## Finding a crystal with a chosen band gap among crystals that contain yttrium

Target: a band gap of 2.43 eV, within 0.08 eV. Candidates: 9 crystals that contain yttrium. I calculate them one by one with PBE, in the unnamed plane-wave code. I start from the volumes per atom calculated earlier for each candidate.

| candidate | volume per atom (Å³) |
|---|---|
| YScO3 (cubic perovskite) | 12.903 |
| YAl5N6 (C2/m) | 9.576 |
| YScTaNbO8 (P2) | 12.466 |
| Y2ScInN4 (I4/mmm) | 13.624 |
| YSc2InN4 (R3m) | 12.671 |
| Y2ScInN4 (I-4m2) | 13.589 |
| YScAl2O6 (P4/mmm) | 9.960 |
| YInN2 (P4/nmm) | 13.960 |
| Y2TaPO8 (Cm) | 11.842 |

Among crystals that contain yttrium, a larger volume per atom has mostly gone with a smaller band gap in earlier results. This guides my choice. Y2ScInN4 (I-4m2) comes first. It gives 0.84 eV. Too low a result was obtained, and the next candidate, Y2TaPO8, was picked for its smaller volume per atom of 11.842 Å³. Its result is 2.78 eV. The last two results, joined by a straight line, point to a volume per atom of about 12.157 Å³. I pick YScTaNbO8, at 12.466 Å³, and get 3.72 eV. YScTaNbO8 went the wrong way, contrary to the rule of thumb. The volume per atom does not decide everything. The search goes on. Since the value exceeds the target, the next candidate was chosen with a larger volume per atom. This is YScO3, at 12.903 Å³, and the result was 2.39 eV. That is the crystal sought. I needed four runs to find it.